Which of 14 crystals of space group C2/m has a density of 8.832 g/cm³, within 0.400 g/cm³? The density is calculated with PBEsol in Quantum ESPRESSO for one candidate at a time.

The table below lists each candidate together with its mean atomic mass, which is known beforehand.

| candidate | mean atomic mass (u) |
|---|---|
| Y2InN3 | 56 |
| ScGaN2 | 36 |
| In3Au | 135 |
| BaC2 | 54 |
| KSc2CuO4 | 32 |
| WMo2Si2Ge4 | 80 |
| BaZrAl8 | 44 |
| Pd2RhIr | 127 |
| Na2AlCoO4 | 24 |
| K2BrCl | 48 |
| Sc5In2N7 | 39 |
| ZrTi2VC4 | 36 |
| Hf7NbN8 | 91 |
| HfGeN2 | 70 |

The choice of candidates is guided by earlier results for crystals of space group C2/m, in which a higher mean atomic mass mostly coincides with a higher density. For BaC2, the first candidate, the calculation gives 3.922 g/cm³. To raise the value, the next candidate is Hf7NbN8, with a higher mean atomic mass of 91 u. Its result is 13.395 g/cm³. A linear estimate from the last two results puts the target near a mean atomic mass of 73 u. The nearest remaining candidate is HfGeN2 (70 u), which yields 8.835 g/cm³. This is the crystal that was looked for, and the search ends.